**Selecting from crystals of space group R3m that contain phosphorus by formation energy**

Which of 12 crystals of space group R3m that contain phosphorus has a formation energy of -0.238 eV/atom, to within 0.010 eV/atom? To answer this, the formation energy is calculated for one candidate at a time, with PBE+D3 in SIESTA.

The following table shows the mean nearest-neighbour distance of the candidates, as found in earlier calculations.

| candidate | mean nearest-neighbour distance (Å) |
|---|---|
| Al7BP8 | 2.304 |
| Al2PN | 2.040 |
| SnPbP2 | 2.597 |
| In2AsP | 2.603 |
| In5As3P2 | 2.611 |
| Al7InP8 | 2.388 |
| Al2AsP | 2.408 |
| Al5As3P2 | 2.417 |
| GaIn4As2P3 | 2.557 |
| Ga5As3P2 | 2.423 |
| Al7GaP8 | 2.381 |
| K4ZnAsP | 2.861 |

The choice is guided by earlier results for crystals of space group R3m that contain phosphorus, in which those with a larger mean nearest-neighbour distance mostly have a higher formation energy as well.

We start with In2AsP. Its formation energy is -0.253 eV/atom. As the result lies below the target, the next choice is In5As3P2, with a larger mean nearest-neighbour distance of 2.611 Å. It gives -0.240 eV/atom. This crystal meets the requirement, and the search is complete.